## Search for a target band gap among crystals of three elements

The target was a band gap of 1.267 eV, within 0.100 eV, and the candidates were 11 crystals of three elements. I calculated them one at a time with LDA in GPAW. I used structures that had been relaxed beforehand with PBE.

For every candidate the mean atomic mass was already available, as listed below.

| candidate | mean atomic mass (u) |
|---|---|
| AlIn5N6 (P31m) | 57 |
| Al5InN6 (Pm) | 28 |
| Mn2FeSn (Heusler) | 71 |
| MnNiGe (P6_3/mmc) | 62 |
| VMoAs2 (P-3m1) | 74 |
| SiGeO4 (I-4) | 27 |
| Ga3AlN4 (Pmc2_1) | 37 |
| In3Pt2Sn (R3m) | 142 |
| Al4NiPt (I422) | 60 |
| AlGa5P6 (P3m1) | 47 |
| Hf3TiO8 (Immm) | 59 |

In earlier results for crystals of three elements, the band gap was mostly smaller when the mean atomic mass was higher, which I used to pick the next candidate. The first candidate was Al5InN6, and its band gap came out as 2.223 eV. That was too high, so I took a crystal with a higher mean atomic mass next: AlGa5P6, with a mean atomic mass of 47 u. It gave 1.245 eV. With this crystal inside the tolerance, the search was complete after two runs.